Which of these 9 crystals of space group R-3 has a shear modulus of 69.5 GPa, within 2.0 GPa? We calculate the shear modulus for one candidate at a time, using SevenNet-0 in SevenNet.

Here is the formation energy for each candidate, as found in earlier calculations:

```json
[
  {"candidate": "GePbB2O6", "formation energy (eV/atom)": -2.00},
  {"candidate": "La3Au4", "formation energy (eV/atom)": -0.87},
  {"candidate": "CsAuC2N2", "formation energy (eV/atom)": -0.18},
  {"candidate": "TaSn2BiO6", "formation energy (eV/atom)": -1.74},
  {"candidate": "TaPb2BiO6", "formation energy (eV/atom)": -1.78},
  {"candidate": "SiPbB2O6", "formation energy (eV/atom)": -2.26},
  {"candidate": "MgTiB2O6", "formation energy (eV/atom)": -2.72},
  {"candidate": "SnPbB2O6", "formation energy (eV/atom)": -2.03},
  {"candidate": "CaAl2SnO6", "formation energy (eV/atom)": -2.63}
]
```

Earlier results tell us something useful about crystals of space group R-3: when the formation energy is higher, the shear modulus is mostly lower. This guides which candidate we pick. We start with TaPb2BiO6. Its shear modulus comes out as 37.6 GPa. To bring the value up, we go to a crystal with a lower formation energy: MgTiB2O6, at -2.72 eV/atom. This gives 70.4 GPa. We have found our crystal, so the search is finished.